We search 10 crystals that contain germanium for a band gap of 1.40 eV, allowing 0.06 eV. One candidate at a time is calculated with TASK in VASP. All calculations start from structures that had been relaxed with r2SCAN.

For all candidates, the mean atomic mass is known in advance:

<table>
<tr><th>candidate</th><th>structure</th><th>mean atomic mass (u)</th></tr>
<tr><td>Ge3TeSe2</td><td>C2/c</td><td>83.91</td></tr>
<tr><td>Mg3Si2GeP6</td><td>C2</td><td>32.30</td></tr>
<tr><td>ScRhGe</td><td>P-62m</td><td>73.50</td></tr>
<tr><td>GeO2</td><td>Fd-3m</td><td>34.88</td></tr>
<tr><td>Ge5C</td><td>I-4m2</td><td>62.53</td></tr>
<tr><td>ZnGeP2</td><td>P-4m2</td><td>49.99</td></tr>
<tr><td>CoSiGe</td><td>P4/nmm</td><td>53.22</td></tr>
<tr><td>Zn3Si2GeP6</td><td>C2</td><td>42.57</td></tr>
<tr><td>Si5Ge</td><td>P3m1</td><td>35.51</td></tr>
<tr><td>BaSrGe</td><td>half-Heusler</td><td>99.19</td></tr>
</table>

Among crystals that contain germanium, a higher mean atomic mass mostly goes with a smaller band gap, as earlier results show. The search uses this to pick candidates.

The first candidate is Ge5C, with a band gap of 0.00 eV. Too low, so we move to a lower mean atomic mass. For Zn3Si2GeP6, with 42.57 u, the result is 1.39 eV. Its value matches the target of 1.40 eV within the tolerance, so this is the crystal we were looking for.